# Which of the crystals that contain selenium reaches a given density

Among 11 crystals that contain selenium, the search looks for one with a density of 5.78 g/cm³ (within 0.07 g/cm³). Each candidate is calculated separately with SevenNet-l3i5 in SevenNet. The search uses the mean atomic mass of each candidate, already known and given in this table.

| candidate | mean atomic mass (u) |
|---|---|
| Zn2Cd2Se3S (Pm) | 78.07 |
| Zn2HgTe2Se (P3m1) | 110.92 |
| SrCrCdBiSe6 (F-43m) | 93.48 |
| Zr5Se4 (I4/m) | 85.78 |
| Cd2Hg2SeS3 (P3m1) | 100.14 |
| LiGaSeS (I2_12_12_1) | 46.92 |
| Mg2PbTe2Se (Imm2) | 98.33 |
| AlInCu2Se4 (P-3m1) | 73.10 |
| HfTi2Pb3Se9 (Cmmm) | 107.10 |
| Sn4TeSe2S (P4/mmm) | 99.06 |
| CrAgSe2 (R3m) | 79.45 |

Among crystals that contain selenium, earlier results suggest that a higher mean atomic mass mostly goes with a higher density. The search uses this to choose the next candidate. Mg2PbTe2Se is calculated first, with a result of 4.47 g/cm³. That is below the target. The next candidate therefore has a higher mean atomic mass: Zn2HgTe2Se, at 110.92 u, which gives 6.15 g/cm³. A linear estimate from the last two results places the target near a mean atomic mass of 108.15 u. The closest remaining candidate is HfTi2Pb3Se9, at 107.10 u. It gives 6.60 g/cm³. Against the rule of thumb, the result moved away from the target with HfTi2Pb3Se9. The mean atomic mass does not account for everything, so the search goes on. To bring the result down, the search picks a crystal with a lower mean atomic mass: Sn4TeSe2S (99.06 u). It gives 5.82 g/cm³. The search stops here, since this crystal is the one that was looked for.